Our aim is a minimum direct gap of 1.07 eV for Si7Ge3 (Imm2), within 0.01 eV. The setting to vary is the biaxial strain in the (001) plane, and each run is an r2SCAN calculation in the unnamed plane-wave code. Runs can be done at -1.5, 0, +1.5 and +3 %, but not at any setting in between or beyond.

Our starting point is +3 %, which gives 0.69 eV. The first run used the setting at one end of the range, and its value came out too low. That leaves only settings on one side, so the next run uses +1.5 %. It gives 0.93 eV. From a straight line through the two latest results, the target should be reached at about +0.6 %. Running at 0 %, the nearest option, gives 1.05 eV. The last step went the right way but not far enough, so the next run is at -1.5 %, further on. It gives 1.08 eV. That meets the target: at -1.5 % the result is 1.08 eV, after four runs in total.